## Finding the number of layers at which MoS2 (P6_3/mmc) has a given electron affinity

Exercise: at which number of layers does the electron affinity of MoS2 (P6_3/mmc) reach 4.42 eV, within 0.01 eV? We answer this with calculations using rev-vdW-DF2 in Quantum ESPRESSO 7.5. The runs can be done at 1, 2, 3 and 4 layers. No other settings are possible.

First, a run at 2 layers. This gives 4.45 eV. Too high. With one point we cannot tell which way to move. So we try 1 layer. The result is 4.42 eV. This value is close enough to the target of 4.42 eV. The search stops here.